Screening crystals that contain vanadium for a target mean nearest-neighbour distance

Using PBE in CP2K, we calculate the mean nearest-neighbour distance of one candidate after another from 11 crystals that contain vanadium until one comes within 0.03 Å of 2.09 Å.

The table below gives the mean atomic mass of each candidate, which is known in advance.

| candidate | mean atomic mass (u) |
|---|---|
| TiVGe2 (Pmm2) | 61.02 |
| LuVMo2 (P2/m) | 104.45 |
| ZrVN2 (P-6m2) | 42.55 |
| ZrVSi2 (R-3m) | 49.58 |
| VZn3 (Cu3Au type) | 61.77 |
| V2Cd2O7 (C2/m) | 39.88 |
| VWN2 (Pmm2) | 65.70 |
| V2ZnCdO7 (C2) | 35.61 |
| HfNbVN3 (Imm2) | 60.73 |
| VGaGeC (R3m) | 51.33 |
| Ca2VGeO6 (P4/mmm) | 29.97 |

The choice is guided by earlier results for crystals that contain vanadium, in which those with a higher mean atomic mass mostly have a larger mean nearest-neighbour distance as well.

The first candidate is VWN2, whose mean nearest-neighbour distance comes out as 2.13 Å. Since the value exceeds the target, the next candidate should have a lower mean atomic mass. This is VZn3, at 61.77 u, which yields 2.71 Å. The result for VZn3 moved away from the target, against the rule of thumb, so mean atomic mass is not all that counts. The search goes on. As the result lies above the target, the next choice is Ca2VGeO6, with a lower mean atomic mass of 29.97 u. It gives 2.05 Å. From the last two results, a straight line suggests a mean atomic mass of about 31.90 u. The remaining candidate closest to this is V2ZnCdO7 (35.61 u), giving 1.80 Å. Here the rule of thumb fails, as V2ZnCdO7 is further from the target. Since mean atomic mass is not all that counts, we proceed with the search. As the result lies below the target, the next choice is VGaGeC, with a higher mean atomic mass of 51.33 u. It gives 2.11 Å. Since this agrees with 2.09 Å, the crystal sought has been found, after five runs.